**Finding the biaxial strain in the (0001) plane at which Al2SbAs (R3m) reaches a wanted mean nearest-neighbour distance**

Here I determine the biaxial strain in the (0001) plane at which Al2SbAs (R3m) reaches a mean nearest-neighbour distance of 2.5469 Å, within 0.0010 Å, by calculation with PBE in the unnamed code. Only the following settings can be computed: -1.6, -0.8, 0, +0.8 and +1.6 %.

I start at -0.8 %, which gives 2.5330 Å.

So far the value is too low. From physics, stretching a crystal usually moves its atoms apart. I therefore continue with 0 %, and the result is 2.5402 Å.

I draw a straight line through the last two results. It meets the target near +0.74 %, so I run at +0.8 %, the closest setting, and get 2.5475 Å.

I am now within the tolerance of the target and stop after three runs.